## Which biaxial strain in the (001) plane gives SiGe2C (P-4m2) the bulk modulus we want?

At which biaxial strain in the (001) plane does the bulk modulus of SiGe2C (P-4m2) reach 101.75 GPa, within 2.00 GPa? I answer this with PBEsol calculations in Quantum ESPRESSO 7.5. You can choose among -3, -1.5, 0, +1.5 and +3 %, since these are the settings at which runs can be done.

My first run, at +3 %, gives 93.35 GPa.

Too low on the first run, at a setting that cannot be pushed further: so the remaining candidates all lie on one side. The next run uses 0 % and gives 111.00 GPa.

I fit a straight line to the last two runs and read off about +1.6 %. The run at +1.5 %, the nearest available setting, gives 101.88 GPa.

This is within the tolerance of the target, so I stop here after three runs.